**Finding the strain along [010] under uniaxial stress that gives Al2Ru (Fddd) the wanted volume per atom**

We look for the strain along [010] under uniaxial stress at which Al2Ru (Fddd) has a volume per atom of 13.76 Å³, within 0.01 Å³, and run HSE06 calculations in the unnamed plane-wave code to find it. We pick the answer from -1.5, -0.75, 0, +0.75 and +1.5 %, because those are the only settings we can run.

We start at 0 % and get 13.63 Å³. The current value is too low. Physics tells us that stretching a crystal usually gives it more volume. On that basis we pick +0.75 % next and get 13.69 Å³. The linear estimate from the last two runs points to about +1.63 %, so we run the nearest setting, +1.5 %, and get 13.76 Å³. This meets the target of 13.76 Å³ within the tolerance, which ends the search after three runs.

Here are all of these runs in one table, in the order we ran them.

| strain (%) | volume per atom (Å³) |
|---|---|
| 0 | 13.63 |
| 0.75 | 13.69 |
| 1.5 | 13.76 |